Target formation energy among crystals that contain gallium

Among 12 crystals that contain gallium, the workflow seeks one with a formation energy within 0.090 eV/atom of −0.499 eV/atom, calculating the formation energy with MACE-MPA-0+D3(BJ) in MACE for one candidate at a time. The table lists the mean nearest-neighbour distance for each candidate, taken from earlier calculations.

\begin{tabular}{lrr}
\hline
candidate & structure & mean nearest-neighbour distance (Å) \\
\hline
Ga4TeSe2S & Cm & 2.446 \\
ScGa2InO6 & Cm & 1.950 \\
Al4GaSb5 & R3m & 2.656 \\
AlGaInSb3 & Imm2 & 2.685 \\
YGaCO & P6\_3mc & 2.054 \\
NaGa2AgBr8 & Amm2 & 2.443 \\
Ga2O3 & C2/m & 1.876 \\
Al4GaP5 & Imm2 & 2.356 \\
AlGa2In2Sb5 & R3m & 2.700 \\
YGaO3 & R32 & 2.077 \\
Al2GaBSb4 & Pm & 2.477 \\
Zn2GaIn3O8 & R-3m & 2.054 \\
\hline
\end{tabular}

Within crystals that contain gallium, candidates with a larger mean nearest-neighbour distance have mostly shown a higher formation energy in earlier results, which directs the selection.

1. Run 1: Al4GaSb5, giving −0.092 eV/atom.
2. Since the value is too high, the next candidate is Al2GaBSb4, whose mean nearest-neighbour distance is smaller (2.477 Å). Result: 0.108 eV/atom.
3. Al2GaBSb4 runs against the heuristic: its result lies further from the target. Other factors than mean nearest-neighbour distance matter, so the search continues. To lower the result, Al4GaP5 is tried, with a smaller mean nearest-neighbour distance of 2.356 Å. It gives −0.548 eV/atom.

This crystal is the match, found after three runs.